### Target shear modulus within crystals of three elements

Among 8 crystals of three elements, one with a shear modulus of 24.49 GPa is sought. The tolerance is 5.00 GPa. Calculations run one by one with UPET and PET-OMAD-S. The following table shows the volume per atom for each candidate. The values come from earlier calculations.

| candidate | volume per atom (Å³) |
|---|---|
| TiTaRe2 (Pmmm) | 15.32 |
| BaSrPb6 (Fm-3m) | 31.14 |
| ZrNbN2 (C2/m) | 11.05 |
| Si5PbN8 (F-43m) | 9.34 |
| BaZrSe3 (Pnma) | 26.59 |
| GaIn6Sb7 (R3m) | 33.78 |
| CuPN2 (I-42d) | 9.45 |
| In2CuSn2 (I4/mmm) | 22.72 |

Among crystals of three elements, a larger volume per atom mostly goes with a lower shear modulus. This rule comes from earlier results. It is used to pick the next candidate.

1. For TiTaRe2, the first candidate, the shear modulus is 88.28 GPa.
2. The target is lower. Hence BaZrSe3 is tried, whose volume per atom is larger at 26.59 Å³. Its value is 25.99 GPa.

This result meets the target of 24.49 GPa. The search ends with this crystal.